At which biaxial strain in the (0001) plane does the volume per atom of PtSnS4 (P3m1) come to 20.53 Å³, within 0.03 Å³? I settle this with rev-vdW-DF2 calculations in Quantum ESPRESSO. My calculations are restricted to the settings -3, -2, -1 and 0 %, so I cannot evaluate any value in between.

At 0 %, the first calculation yields 21.09 Å³.

The last run left the value too high. Given that stretching a crystal usually gives it more volume, the next setting should be −2 %. With it I get 20.72 Å³.

The linear estimate from the last two runs is about −3.0 %. The closest setting is −3 %. It gives 20.53 Å³.

With this the target is met, and I close the search after three runs.

I list the complete sequence of runs below, in the order in which I performed them.

| strain (%) | volume per atom (Å³) |
|---|---|
| 0 | 21.09 |
| −2 | 20.72 |
| −3 | 20.53 |